Search for a target elastic constant C44 among crystals that contain carbon

The aim is to find which of 13 crystals that contain carbon has an elastic constant C44 of 104.7 GPa, within 7.0 GPa. The elastic constant C44 is calculated for one candidate at a time with PET-OMat-S in UPET.

For each candidate, the formation energy is already known from earlier calculations and is shown in the table.

```
candidate  structure  formation energy (eV/atom)
TiNbPC           R3m                       -0.81
W3P2C            R32                       -0.13
Zr2CrCN2       P-3m1                       -1.05
Ti3TaC2     P6_3/mmc                       -0.60
Ta4NbC5         R-3m                       -0.62
Zr6AlSiC4      P-6m2                       -0.83
Hf4PtSnC4       P3m1                       -0.23
Zr3VC4         Pm-3m                       -0.67
Si11C             R3                        0.09
Sc6Cr2CN       Fm-3m                       -0.33
Ge2Pb3C        I-4m2                        0.75
Hf3TaC4         R-3m                       -0.95
Zr2Hf2CN3       R-3m                       -1.62
```

The choice was guided by earlier results for crystals that contain carbon, in which a higher formation energy mostly comes with a lower elastic constant C44.

The first candidate is Ti3TaC2, with an elastic constant C44 of 34.0 GPa. The value is under the target. Next is Zr2CrCN2, whose formation energy is lower, at -1.05 eV/atom. The result is 159.3 GPa. A straight line through the last two results puts the target at a formation energy of about -0.85 eV/atom. Of the candidates left, Zr6AlSiC4 comes nearest, with -0.83 eV/atom, and it gives 101.7 GPa. With this result the search is complete: this crystal is the one required.